For Mg3ZnO4 (I4/mmm), we look for the biaxial strain in the (001) plane that gives a volume per atom of 9.79 Å³ within 0.03 Å³, using PBEsol calculations in ABINIT. The setup permits runs at 0, +1.2, +2.4 and +3.6 %. No intermediate or further settings enter the calculation.

We start at +3.6 % and obtain 9.87 Å³. The current value is too high. Since stretching a crystal usually gives it more volume, the search moves to +1.2 %, which gives 9.58 Å³. A linear estimate from the last two runs places the target near +2.9 %. We run at +2.4 %, the closest setting available, and obtain 9.72 Å³. The target of 9.79 Å³ lies between the results for the neighbouring settings +2.4 % and +3.6 %, but neither result falls within the tolerance. The closest is +2.4 % with 9.72 Å³. A straight line between the two results reaches the target at about +3.0 %.